We want the biaxial strain in the (001) plane at which the band gap of Ba2SnO4 (I4/mmm) comes to 2.60 eV, give or take 0.01 eV. Calculations with LDA in Quantum ESPRESSO 7.5 should tell us. We did not relax the structures in this step. That had already been done with PBE. We can run the calculations at -3.6, -2.4, -1.2 and 0 % and at no other settings.

Our first run is at -2.4 %. It comes out at 2.54 eV. Since the result is too low and a single run gives no direction, we add a run at -3.6 %, which gives 2.60 eV. That result is within the tolerance, which wraps up the search after two runs.